Finding the biaxial strain in the (110) plane at which the volume per atom of AlGaCo2 (P4/mmm) is 11.677 Å³, within 0.020 Å³, took several PET-MAD-S 1.6 calculations in UPET, which I describe below. Runs are possible only at -1, 0, +1 and +2 %, so that is the set of settings to choose from.

The first run, at 0 %, gave 11.356 Å³.

Since the value was too low and stretching a crystal usually gives it more volume, the sensible next step was +2 %. It gave 11.685 Å³.

Since this lies within the tolerance, the search was complete after two runs.

An interpolation between the runs puts exactly 11.677 Å³ at around +1.95 %.